### Searching among crystals that contain strontium for a chosen density of states near the Fermi level

Which of 8 crystals that contain strontium has a density of states near the Fermi level of 0.33 states/eV per atom, within 0.01 states/eV per atom? Calculations with rev-vdW-DF2 in CP2K, one candidate at a time, can find out.

The table below lists the mean nearest-neighbour distance of each candidate, taken from earlier calculations.

| candidate | structure | mean nearest-neighbour distance (Å) |
|---|---|---|
| Sr2AlPd2 | Fdd2 | 2.806 |
| NaSrInHg | P4/nmm | 3.349 |
| BaSr4 | R-3m | 4.259 |
| SrZn5 | P6/mmm | 2.743 |
| SrAg2Ge2 | I4/mmm | 2.762 |
| SrGeO3 | cubic perovskite | 2.094 |
| Sr2N | R-3m | 2.615 |
| SrPtGe3 | I4mm | 2.695 |

Earlier results for crystals that contain strontium show that those with a larger mean nearest-neighbour distance mostly have a higher density of states near the Fermi level as well, which helps guide the choice.

Starting with NaSrInHg, the calculation gives 0.62 states/eV per atom. Above the target, then. Next in line is Sr2AlPd2, chosen for its smaller mean nearest-neighbour distance of 2.806 Å, and it gives 0.55 states/eV per atom. Since the value is above the target, Sr2N follows, its mean nearest-neighbour distance of 2.615 Å being smaller. It returns 0.33 states/eV per atom. This is the crystal the search was looking for, found after three runs.